Finding the biaxial strain in the (100) plane at which MoSeS (Cm) has the desired effective hole mass

At what biaxial strain in the (100) plane does the effective hole mass of MoSeS (Cm) reach 0.858 mₑ, within 0.005 mₑ? This is determined by calculations with vdW-DF2 in SIESTA. The crystal structures had been relaxed beforehand with a different method, PBE+D3(BJ). The runs are restricted to the settings 0, +0.5, +1 and +1.5 %. Intermediate values cannot be computed.

The initial run at 0 % gives a value of 0.868 mₑ.

Since the first run was made at an extreme setting and returned a value that was too high, the search can continue in one direction only. The next run used +0.5 % and gave 0.841 mₑ. No setting meets the tolerance. The target of 0.858 mₑ lies between the results for 0 % and +0.5 %, which are neighbouring settings, but neither result is close enough. The closer of the two is 0 %, with 0.868 mₑ. A straight line between the two results reaches the target at about +0.19 %.